**Finding the share of Sb replaced by As that gives Al2SbP (P-4m2) a chosen volume per atom**

For Al2SbP (P-4m2), we look for the share of Sb replaced by As at which the volume per atom comes to 24.7 Å³, within 0.2 Å³. Each run is a calculation with PET-MAD-S 1.6 in UPET 0.3.1. Calculations are available only at the following settings: 0, 33.3, 66.7 and 100 %.

We start at 33.3 % and obtain 23.7 Å³. The value is too low. Since one run cannot tell us in which direction to move, we try a second setting, 100 %, and obtain 21.7 Å³. Since the last step went the wrong way, we switch to the other side. At 0 % the result is 24.7 Å³. That is close enough to 24.7 Å³, and the search stops after three runs.

The table below lists all of these runs in the order in which they were made.

```
share replaced (%)	volume per atom (Å³)
33.3	23.7
100	21.7
0	24.7
```